Using PET-MAD-S 1.6+D3(BJ) in UPET, runs on Sb2SeSI2 (single layer) are made at several values of biaxial strain in its plane until the mean nearest-neighbour distance comes to 2.7327 Å, within 0.0004 Å. It should be recorded that runs were possible at -3, -1.5, 0, +1.5 and +3 % and at no other settings.

Starting at +1.5 %, the calculation yielded 2.7309 Å. As the value is too low and the direction is not yet known, a second point was calculated at 0 %. The result was 2.7329 Å. The result agrees with the target of 2.7327 Å within the tolerance, so no further runs are needed. The search took two runs.